## Finding the biaxial strain in the (100) plane that gives WMoSi3Ge (Amm2) the density we want

We want to find the biaxial strain in the (100) plane at which WMoSi3Ge (Amm2) has a density of 8.741 g/cm³, give or take 0.010 g/cm³. To get there, we run PBEsol in VASP. Keep in mind that the choices are -0.5, 0, +0.5 and +1 %. We can't do a run at any other setting.

We start at 0 % and get 8.812 g/cm³. We know that stretching a crystal usually lowers its density. With the current value too high, the sensible next step is +1 %, and that gives 8.669 g/cm³.

If you draw a straight line through the last two points, it reaches the target near +0.50 %. So we go to +0.5 %, the closest available, and get 8.740 g/cm³. So we're within the tolerance, and that ends the search.